## Target mean nearest-neighbour distance in crystals of space group Pnnm

Using PBE in SIESTA, the mean nearest-neighbour distance is calculated for candidates from 12 crystals of space group Pnnm in turn until one lies within 0.04 Å of 2.50 Å. Each candidate's mean atomic mass is known beforehand and is given in the table below.

| candidate | mean atomic mass (u) |
|---|---|
| CuIrGe2 | 100.26 |
| CaCl2 | 36.99 |
| OsSb2 | 144.58 |
| OsS2 | 84.78 |
| NiCuGe2 | 66.87 |
| RhS2 | 55.68 |
| LiO2 | 12.98 |
| RuMoN2 | 56.26 |
| OsAs2 | 113.36 |
| OsP2 | 84.06 |
| FeB4 | 19.82 |
| RuP2 | 54.34 |

For crystals of space group Pnnm, earlier results link a higher mean atomic mass with a larger mean nearest-neighbour distance in most cases. Candidates are picked on that basis.

The first candidate is OsSb2, with a mean nearest-neighbour distance of 2.67 Å. The value exceeds the target, so the search moves to a lower mean atomic mass. OsAs2, at 113.36 u, gives 2.48 Å. This crystal is the one that was looked for, and the search ends here.